The aim here is to find the biaxial strain in the (100) plane at which Ga2SbAs (Pmm2) has a strain normal to the plane of -1.223 %, within 0.100 %, using PBE calculations in VASP. The permitted settings are fixed at -2.4, -1.2, +1.2 and +2.4 %, and no other values can be requested.

A first calculation at +1.2 % returns -0.588 %. Because a crystal that is stretched in a plane usually gets thinner across it and the current value is too high, the workflow selects +2.4 % as the next setting. It returns -1.153 %. The result is close enough to -1.223 %, and the search stops here after two runs.